**Screening crystals of space group Pmm2 that contain phosphorus for a target lattice parameter a**

Among 15 crystals of space group Pmm2 that contain phosphorus, the one with a lattice parameter a of 4.023 Å, within 0.030 Å, was sought by calculating one candidate after another with PBE+D3 in CP2K 2026.2. Known values of the mean atomic mass for all candidates are collected in the following table.

| candidate | mean atomic mass (u) |
|---|---|
| Al4SbAsP2 | 45.82 |
| Al2In4As3P3 | 69.24 |
| AlGaIn2As3P | 72.76 |
| AlInSbP | 73.63 |
| AlGaIn2AsP3 | 61.77 |
| SrPbPI | 113.17 |
| AlBSbP | 47.63 |
| AlGaIn2As2P2 | 67.27 |
| Al4Sb3P | 63.02 |
| In4B4As3P5 | 55.13 |
| AlGaIn2P4 | 56.28 |
| AlGaSbP | 62.36 |
| LuGaAsP | 87.65 |
| GaIn3As3P | 83.74 |
| GaIn5Bi5P | 143.31 |

Among crystals of space group Pmm2 that contain phosphorus, a higher mean atomic mass has mostly gone along with a larger lattice parameter a in earlier results, which served as a guide in this search. The first calculation, for AlInSbP, gives a lattice parameter a of 4.227 Å. To bring the value down, the search moves to a lower mean atomic mass and takes In4B4As3P5 (55.13 u), which gives 3.626 Å. A linear estimate based on the last two results suggests a mean atomic mass of about 67.35 u. The nearest remaining candidate is AlGaIn2As2P2, at 67.27 u, with a result of 4.090 Å. The two most recent results, joined by a straight line, point to a mean atomic mass near 65.52 u, and Al4Sb3P, with 63.02 u the closest of those left, gives 4.256 Å. That Al4Sb3P moves the result away from the target shows that the mean atomic mass is not the only factor at work, and the search carries on. To bring the value down, the search moves to a lower mean atomic mass and takes AlGaIn2P4 (56.28 u), which gives 4.024 Å. This is the crystal the search was looking for, so no further candidates were examined.